Among 10 crystals of three elements, we looked for a crystal whose Debye temperature came to 315 K, to within 10 K, running SevenNet-0 in SevenNet for one candidate at a time.

From earlier calculations we already had the volume per atom of each candidate, listed below.

| candidate | volume per atom (Å³) |
|---|---|
| Zn2Al2O5 (P6_3/mmc) | 10.58 |
| Li2GeS3 (Cc) | 21.00 |
| Co4Se3S5 (R3) | 14.84 |
| In2BAs3 (P3m1) | 23.75 |
| LiRuN (P6_3mc) | 12.75 |
| TiVCo2 (Pmm2) | 12.49 |
| YScTe2 (R-3m) | 27.50 |
| Cd2HgTe3 (Imm2) | 36.62 |
| BeCu3S4 (P-43m) | 16.96 |
| AlInO3 (R3m) | 11.26 |

We relied on a trend from earlier results for crystals of three elements: a larger volume per atom mostly came with a lower Debye temperature.

1. First up was LiRuN. Its Debye temperature was 220 K.
2. Since the result was below the target, we moved to a smaller volume per atom and took AlInO3 (11.26 Å³), which gave 551 K.
3. With the result above the target, we chose TiVCo2, which had a larger volume per atom at 12.49 Å³, and got 309 K.

This was the crystal we wanted, so we stopped there.